Our goal was an in-plane stress of 0.88 GPa, within 0.08 GPa, for AlGaS3 (Cc). The question was which biaxial strain in the (001) plane gave this, and we found out by calculation with PET-OMat-S in UPET. We could only run calculations at -1.5, -0.75, +0.75 and +1.5 %, so we limited the search to these settings.

We began with a run at +0.75 %, which gave 0.44 GPa. We were too low at this stage. Since more stretching needs more tensile stress, we moved to +1.5 %, on the side that should correct this. That run gave 0.85 GPa. That result fell within the tolerance of the target, and we ended the search after two runs.